Screening crystals that contain scandium by mean nearest-neighbour distance

Among 11 crystals that contain scandium, we want one whose mean nearest-neighbour distance is 1.917 Å, within 0.030 Å. The mean nearest-neighbour distance is calculated for each candidate in turn, with LDA in SIESTA 5.4.2.

The table gives the mean atomic mass of each candidate, which is known in advance.

```
candidate  structure  mean atomic mass (u)
MgScSe2I       I-4m2                    71
ScGaIn2N4        R3m                    50
Sc4InN5         Immm                    36
Mg2ScTa         Pmm2                    69
NaScZn4P4       P2/m                    45
YSc3Cu4        Im-3m                    60
Y3ScO6            R3                    41
YSc3In2P6       C2/m                    53
ScGa3O6           Cm                    35
ScAl2N3         Immm                    23
Sc2PbB2O7        R32                    36
```

Within crystals that contain scandium, the mean nearest-neighbour distance is mostly larger when the mean atomic mass is higher, based on earlier results. We lean on that here.

1. The first candidate is Y3ScO6, and its mean nearest-neighbour distance comes out at 2.136 Å.
2. Since the value is too high, we try ScGa3O6, which has a lower mean atomic mass of 35 u. Result: 1.913 Å.

This is the crystal we were looking for, so the search stops after two runs.